We searched for the shear strain between [110] and [001] that brought the Fermi velocity of NiSi2 (fluorite) to 7.65 ×10⁵ m/s, to within 0.02 ×10⁵ m/s, using HISS calculations in the unnamed plane-wave code. Only a fixed set of settings was available for the simulations: 0, +2.25, +4.5 and +6.75 %.

Starting at 0 %, the calculation returned 7.89 ×10⁵ m/s. An extreme setting opened the search and produced a value above the target. The next step therefore went the only way left, to +4.5 %, where the result was 7.49 ×10⁵ m/s. The last two runs, joined by a straight line, pointed to roughly +2.7 %. At +2.25 %, the closest setting on offer, the result was 7.65 ×10⁵ m/s. The value was within the tolerance of the target, which ended the search after three runs.